Determination of the pressure that yields a prescribed density in Be4I5Br3 (P1)

Calculations with r2SCAN+D3(BJ) in GPAW are used to find the pressure for which Be4I5Br3 (P1) attains a density of 4.276 g/cm³, to within 0.020 g/cm³. The settings considered here are restricted to 0, 0.5, 1 and 1.5 GPa.

An initial run is made at 0.5 GPa and results in 4.115 g/cm³.

It is known that pressure raises the density. With the current value too low, the calculation was therefore repeated at 1 GPa, which yielded 4.264 g/cm³.

The target is thus reached within the tolerance, and the search was completed after two runs.